### Finding the biaxial strain in the (010) plane that gives Ga3Sb2P (Imm2) a chosen maximum zone-centre phonon frequency without LO shift

I want to find the biaxial strain in the (010) plane at which Ga3Sb2P (Imm2) has a maximum zone-centre phonon frequency without LO shift of 359.1 cm⁻¹, within 0.6 cm⁻¹. For this I use r2SCAN in VASP 6.6.1. For this question I work with the settings -3.6, -2.4, -1.2 and 0 % only, because those are the ones at which a run can be done.

I begin at 0 %, which gives 350.4 cm⁻¹. Since the first run sat at the edge of the range and fell short, I can only move in one direction. I take -2.4 % and obtain 359.1 cm⁻¹. That meets the target 359.1 cm⁻¹ within the tolerance, and I stop.